**Li3Sb (I4/mmm): setting the band gap by share of Sb replaced by As**

Target: a band gap of 1.24 eV for Li3Sb (I4/mmm), within 0.03 eV. The setting varied is share of Sb replaced by As, and each run uses WC in PySCF 2.15.1. All structures were relaxed with r2SCAN before these calculations. Calculations are restricted to 0, 33.3, 66.7 and 100 %, with no values in between.

The first run, at 66.7 %, gives 0.95 eV. The result falls short of the target. To find the direction, a second run is made at 100 %, which gives 1.24 eV. That meets the target of 1.24 eV within the tolerance, and the search stops after two runs.